The question addressed here is which of 10 crystals with the fluorite structure has a refractive index of 2.308, within 0.020. The refractive index is calculated with PBEsol in VASP 6.6.1 for one candidate at a time.

Earlier calculations have already provided the band gap for every candidate, and these values are collected below.

| candidate | band gap (eV) |
|---|---|
| ZrO2 | 3.3 |
| ThO2 | 4.4 |
| SrBr2 | 4.1 |
| SrCl2 | 5.2 |
| MgF2 | 6.3 |
| HfO2 | 3.7 |
| SrH2 | 0.5 |
| GeF2 | 3.7 |
| PbF2 | 4.3 |
| SnF2 | 3.1 |

For crystals with the fluorite structure, earlier results indicate that a larger band gap mostly comes with a lower refractive index. This relation is used to direct the search.

The search begins with ThO2, whose refractive index comes out as 2.209. Because the value is below the target, HfO2 is tried next, since its band gap of 3.7 eV is smaller. It returns 2.306. This is accordingly the crystal that the search set out to find.